Here we search 9 crystals of four elements for one with a mean nearest-neighbour distance of 1.901 Å, with a tolerance of 0.030 Å. Each step is a PET-MAD-S 1.6 calculation in UPET for a single candidate. Each candidate's mean atomic mass is known in advance and appears in the table.

```
candidate    structure  mean atomic mass (u)
CdHg4Te3Se2       C2/m                   146
Cs2Rb2PBr         R-3m                    91
Zr2TiPb3O9        Amm2                    66
ZrHf2Ta2N5        Imm2                    88
TaNbMo2As4         P-1                    96
HfTiSiN            R3m                    67
Lu4AsPSe3        P-6m2                   116
Li2VSbO6           R-3                    28
CsLiMoS4         F-43m                    52
```

Earlier results for crystals of four elements show that those with a higher mean atomic mass mostly have a larger mean nearest-neighbour distance. We can use this to guide our choice.

Our first calculation is for HfTiSiN, with a result of 2.288 Å.

We are above the target, so we go to CsLiMoS4, whose mean atomic mass of 52 u is lower. This gives 2.506 Å.

This is a reminder that a rule of thumb can fail: CsLiMoS4 took us further from the target. The mean atomic mass is not the only factor, so we keep searching. To bring the value down toward the target, we try Li2VSbO6, with a lower mean atomic mass of 28 u. The result is 1.894 Å.

This is within the tolerance of the target, so this crystal is the one we were looking for.